**In3Cu2Sn (Amm2): matching a target volume per atom by varying the pressure**

The task was to set the pressure so that In3Cu2Sn (Amm2) had a volume per atom of 20.326 Å³, within 0.080 Å³. Calculations with PET-OMat-S in UPET answered it. Runs were possible only at 0, 1.5, 3 and 4.5 GPa.

A first run at 0 GPa came out at 21.476 Å³. So far the result was too high. It is known that pressure lowers the volume per atom. That pointed to 3 GPa as the next setting. The run gave 20.366 Å³. The target was 20.326 Å³, and this result fell within the tolerance. The search ended.